Search among crystals of space group C2/m that contain germanium for a wanted mean nearest-neighbour distance

The question was which of 9 crystals of space group C2/m that contain germanium would give a mean nearest-neighbour distance of 2.35 Å, with a tolerance of 0.03 Å. Candidates were calculated one after the other with LDA in the unnamed code. The mean atomic mass of each candidate was already known and is listed below.

<table>
<tr><th>candidate</th><th>mean atomic mass (u)</th></tr>
<tr><td>ZrSiGe2Se8</td><td>75</td></tr>
<tr><td>SiGe2SnO8</td><td>35</td></tr>
<tr><td>CoGe</td><td>66</td></tr>
<tr><td>SiGe3</td><td>61</td></tr>
<tr><td>ZrSiGe2O8</td><td>33</td></tr>
<tr><td>WSiGe2O8</td><td>40</td></tr>
<tr><td>Si3Ge2</td><td>46</td></tr>
<tr><td>HfSiGe2O8</td><td>40</td></tr>
<tr><td>GeSn3Se2S6</td><td>65</td></tr>
</table>

Among crystals of space group C2/m that contain germanium, earlier results indicated that the mean nearest-neighbour distance was mostly larger where the mean atomic mass was higher. The search was guided by this.

GeSn3Se2S6 was taken first, and its mean nearest-neighbour distance came out at 2.50 Å.

The result was above the target, and we moved to a lower mean atomic mass with SiGe3 (61 u), which gave 2.39 Å.

Because the last result was too high, Si3Ge2, with a lower mean atomic mass of 46 u, was calculated next and gave 2.35 Å.

With this result close enough to 2.35 Å, the search among the crystals was complete.